At what share of S replaced by Se does the longitudinal speed of sound of SnS2 (Fd-3m) reach 3.326 km/s, within 0.040 km/s? We answer this with calculations using PBE in the unnamed plane-wave code. Only the following settings are available for runs: 0, 25, 50, 87.5 and 100 %.

A first calculation at 50 % yields 3.614 km/s. We are above the target and do not yet know in which direction the value falls, so a second run is made at 25 %. It yields 3.858 km/s.

From a straight line through the last two points we estimate 80 %. The closest setting available is 87.5 %, giving 3.298 km/s. That is within the tolerance, and the search is complete.